Our aim is to find the biaxial strain in the (0001) plane at which NiRu (R-3m) has a Fermi velocity of 2.98 ×10⁵ m/s, within 0.01 ×10⁵ m/s. To this end we carry out a series of PBEsol calculations in FLEUR. In answering this, we are restricted to the settings at which a run can be made, namely 0, +1.2, +2.4 and +3.6 %.

Our first run is made at 0 % and returns 3.18 ×10⁵ m/s. The first run was made at one end of the range of settings, and its value came out too high. Only settings on one side of it are left to try, so we turn next to +1.2 %, which gives 3.13 ×10⁵ m/s.

We are moving in the right direction but have not gone far enough. Continuing to +2.4 %, we obtain 3.06 ×10⁵ m/s. If we draw a straight line through the last two results, it meets the target at roughly +3.8 %. We therefore run at +3.6 %, the closest setting available, and obtain 2.97 ×10⁵ m/s. Since this is within the tolerance of the target, the search ends at this point.